At which biaxial strain in the (0001) plane the strain normal to the plane of CdSnO3 (R32) reaches -2.622 %, within 0.300 %, is determined below by a series of PBEsol calculations in the unnamed plane-wave code. The available runs are restricted to the settings -3, -1.5, +1.5 and +3 %.

Starting at +1.5 %, the calculation returns -1.436 %. It is known that a crystal that is stretched in a plane usually gets thinner across it. With the present value too high, the appropriate next setting is +3 %, and it gives -2.745 %. With this result the target of -2.622 % is met within the tolerance, and the search ends.